Our question: which of 10 crystals of space group R3 has a minimum direct gap of 3.122 eV, within 0.200 eV? We calculate the minimum direct gap for one candidate at a time, with PBE in Quantum ESPRESSO 7.5. Keep in mind where the structures come from. They were relaxed earlier with LDA.

To guide the choice, we use the mean atomic mass. It is known for all candidates, as listed below.

| candidate | mean atomic mass (u) |
|---|---|
| MgZnSi2O6 | 24.18 |
| MgZnSn2O6 | 42.31 |
| MgZnGe2O6 | 33.09 |
| ScGa2InO6 | 39.52 |
| MgHfBi2O6 | 71.67 |
| YAl3O6 | 26.58 |
| LiTaNbAgO6 | 48.47 |
| Li7TaS6 | 30.13 |
| Li7TaSe6 | 50.24 |
| Li7TaO6 | 23.25 |

Here a rule from crystals of space group R3 helps. As the mean atomic mass goes up, the minimum direct gap mostly goes down in these crystals. We choose accordingly. Candidate one is Li7TaO6, with a result of 4.875 eV. Since the value exceeds the target, the next candidate should have a higher mean atomic mass. This is ScGa2InO6, at 39.52 u, which yields 3.314 eV. So this is the crystal that matches the target of 3.122 eV. The search ends.